Take Ge4Se3S (Pm). Which strain along [100] under uniaxial stress gives it a minimum direct gap of 1.08 eV, to within 0.01 eV? We'll find out by running rVV10 in VASP 6.6.1. The choices are 0, +1.2, +2.4 and +3.6 %. Those are the only settings we can run.

First run: 0 %. Result: 1.06 eV. The first run used the extreme setting. Its value came out too low. That leaves one direction. We try +1.2 % and get 1.12 eV. Look at 0 % and +1.2 %. They are next to each other, and 1.08 eV lies between their results. But neither is within the tolerance. 0 % is closer, with 1.06 eV. If we join the two results with a straight line, we reach 1.08 eV at roughly +0.4 %.